### Biaxial strain in the (001) plane as a control on the density of Sc4AlN5 (Immm)

This exercise finds the biaxial strain in the (001) plane giving Sc4AlN5 (Immm) a density of 4.006 g/cm³, within 0.010 g/cm³. All runs are MACE-MPA-0 calculations in MACE. The calculations can be set up for the following settings and no others: 0, +1.5, +3 and +4.5 %.

At 0 %, the first calculation yields 4.202 g/cm³.

So far the result is too high. We know that stretching a crystal usually lowers its density. This points to +3 % as the next setting, which gives 4.007 g/cm³. This falls within the tolerance. The search is complete after two runs.